The question here is at which biaxial strain in the (11-20) plane the density of La2Mg17 (P6_3/mmc) reaches 2.432 g/cm³, within 0.005 g/cm³. It is answered with PBE calculations in VASP. For this question the available runs cover -3, -2, -1 and 0 % only.

The opening run is made at -1 % and comes out at 2.470 g/cm³. Given that stretching a crystal usually lowers its density, a result that is too high calls for a move toward 0 %. The run there gives 2.434 g/cm³. This result lies within the tolerance, and the search ends.